The biaxial strain in the (100) plane at which the volume per atom of CoSbS (Pmn2_1) reaches 15.843 Å³, within 0.030 Å³, is sought by calculations with PBEsol in GPAW. No settings other than -3, -2, -1 and 0 % were considered in the runs.

At 0 %, the first run yields 16.452 Å³. The result is too high, and stretching a crystal usually gives it more volume. The next setting is therefore −1 %, for which 16.250 Å³ is obtained. A linear estimate from the last two runs places the target at about −3.0 %, so the nearest available setting, −3 %, is used. It gives 15.841 Å³. This is within the tolerance, and the search is ended.